Determination of the biaxial strain in the (001) plane at which Mn2WSn (Heusler) attains a given Fermi velocity

The question to be answered is at which biaxial strain in the (001) plane the Fermi velocity of Mn2WSn (Heusler) reaches 2.436 ×10⁵ m/s, within 0.020 ×10⁵ m/s. It is answered by calculations with PBE in CP2K. Only a limited set of settings is available for the calculations, namely 0, +1.2, +2.4 and +3.6 %.

The search is begun at 0 %, where 2.786 ×10⁵ m/s is found.

A result that is too high was obtained at the extreme setting used first. Hence only the settings on the remaining side need be considered. With +2.4 %, the value 2.619 ×10⁵ m/s is found.

Since the last step did not go far enough, +3.6 % is tried next, in the same direction. The result is 2.426 ×10⁵ m/s.

The target of 2.436 ×10⁵ m/s is thus met within the tolerance, and the search is complete after three runs.